My question here is simple: what biaxial strain in the (110) plane brings the mean nearest-neighbour distance of LiNiO2 (P4/mmm) to 1.9343 Å, give or take 0.0020 Å? To find out, I ran PBE calculations in VASP. The settings available to me were limited to -0.75, 0, +0.75 and +1.5 %.

I started at 0 % and got 1.9204 Å. So far the value was too low. It is well established that stretching a crystal usually moves its atoms apart, so the next setting to try was +1.5 %, and it gave 1.9492 Å. The linear estimate from the last two runs is about +0.72 %. The nearest setting I can use is +0.75 %, which gives 1.9348 Å. At +0.75 %, the result of 1.9348 Å is close enough to 1.9343 Å. It took three runs.